Dependence of the in-plane stress of SiGeO4 (P-42_1m) on biaxial strain in the (100) plane

This search determines the biaxial strain in the (100) plane that brings the in-plane stress of SiGeO4 (P-42_1m) to −5.47 GPa (tolerance 1.00 GPa). Each run is a PET-OMat-S calculation in UPET. Runs are available only at -2.4, -1.2, +1.2 and +2.4 %.

At −2.4 %, the starting point, the result is −12.55 GPa. The current value is too low, and more stretching needs more tensile stress. This points to −1.2 % as the next setting. It gives −5.73 GPa. The value falls inside the tolerance, and the search ends here.